Our aim is a band gap of 0.25 eV for AlBAs2 (R3m), within 0.03 eV. The setting to vary is the pressure, and each run is a TPSS calculation in VASP 6.6.1. Runs can be done at 0, 5, 10 and 20 GPa, but not at any setting in between or beyond.

The first run, at 0 GPa, gives 0.59 eV. Starting at one end of the range gave a value above what we want. From here the search can only go one way, so we try 10 GPa. The result is 0.23 eV. That is close enough to the target of 0.25 eV, so the search ends after two runs.